# Finding the biaxial strain in the (001) plane that gives ZrHfO4 (P-4m2) a target band gap

We ask at which biaxial strain in the (001) plane the band gap of ZrHfO4 (P-4m2) reaches 4.577 eV, within 0.030 eV, and answer with r2SCAN calculations in VASP. Runs are available at -1.2, 0, +1.2 and +2.4 % and at no other setting.

We start at 0 % and obtain 4.838 eV.

This is too high, and one run does not show which way to go, so we try −1.2 % next. It gives 4.931 eV.

The last two runs define a straight line that hits the target at about +3.4 %. We calculate at the nearest available setting, +2.4 %, which gives 4.340 eV.

From the last two runs, a linear estimate puts the target at about +1.0 %. The run at +1.2 %, the nearest available setting, returns 4.585 eV.

That meets the target of 4.577 eV within the tolerance, and the search stops after four runs.